The goal is a degree of spin polarisation near the Fermi level of 66 %, within 2 %. There are 10 crystals of space group P4/mmm that contain silver to choose from, and each is calculated with PBE in VASP only when needed. For each candidate, the volume per atom was obtained in earlier calculations. The values are collected here.

| candidate | volume per atom (Å³) |
|---|---|
| Co2AgIr | 13.638 |
| NiAg2Ru | 15.069 |
| Mn2ZnAg | 15.098 |
| NiAgPt2 | 14.999 |
| K2FeAgH6 | 12.388 |
| Mn2NiAg | 14.494 |
| Co2NiAg | 12.617 |
| FeAg | 15.040 |
| CoCu2Ag | 13.249 |
| TiTaAg2 | 17.402 |

Earlier results for crystals of space group P4/mmm that contain silver show that those with a larger volume per atom mostly have a lower degree of spin polarisation near the Fermi level, and this guides the choice.

The search begins with K2FeAgH6, whose degree of spin polarisation near the Fermi level is 81 %. With the value above the target, CoCu2Ag is chosen for its larger volume per atom of 13.249 Å³. It yields 67 %. Since the result lies within the tolerance, the search is over and this crystal is the one sought.